To find which of 12 films that contain antimony has a surface energy of 0.577 J/m² within 0.040 J/m², calculations with PBEsol in GPAW were carried out candidate by candidate.

The following table gives the mean nearest-neighbour distance of the candidates, taken from earlier calculations.

| candidate | crystal structure | film | mean nearest-neighbour distance (Å) |
|---|---|---|---|
| AlBSbAs(11-20) | R3m | 3.8 Å | 2.156 |
| AlInSbP(11-20) | R3m | 8.5 Å | 2.469 |
| Ga2InSbAs2(100) | Imm2 | 8.4 Å | 2.515 |
| TiFeSb(110) | half-Heusler | 4.2 Å | 2.200 |
| In3SbP2(010) | Imm2 | 12.9 Å | 2.579 |
| Al3Ga2Sb5(11-20) | R3m | 4.3 Å | 2.612 |
| Ir2SbAsS2(001) | P2_1 | 5.9 Å | 2.346 |
| In3SbAs2(100) | I-4m2 | 4.4 Å | 2.624 |
| InSb(11-20) | wurtzite | 6.9 Å | 2.804 |
| GaIn4Sb5(100) | Imm2 | 4.6 Å | 2.714 |
| Rb2SbCl6(111) | Fm-3m | 11.7 Å | 2.721 |
| CaCd2Sb2(10-11) | P-3m1 | 7.1 Å | 2.843 |

Earlier results for films that contain antimony show that those with a larger mean nearest-neighbour distance mostly have a lower surface energy. This relation was used to guide the choice of candidates.

1. The search was begun with AlBSbAs(11-20), for which 0.705 J/m² was obtained.
2. As the value exceeded the target, TiFeSb(110), whose mean nearest-neighbour distance is larger at 2.200 Å, was calculated next and gave 1.643 J/m².
3. The calculation for TiFeSb(110) contradicted the rule of thumb by moving away from the target. Other factors besides the mean nearest-neighbour distance are therefore involved, and the search was continued. A crystal with a larger mean nearest-neighbour distance was needed after this high value, and InSb(11-20), at 2.804 Å, was calculated, giving 0.417 J/m².
4. The two most recent results, joined by a straight line, point to a mean nearest-neighbour distance of roughly 2.725 Å. Rb2SbCl6(111), with 2.721 Å, is the nearest remaining candidate, and its calculation gave 0.059 J/m².
5. Against the rule of thumb, Rb2SbCl6(111) led away from the target. The mean nearest-neighbour distance is thus not the sole factor, and further candidates were considered. A crystal with a smaller mean nearest-neighbour distance was needed after this low value, and AlInSbP(11-20), at 2.469 Å, was calculated, giving 0.615 J/m².

This crystal was therefore identified as the one sought, after five runs.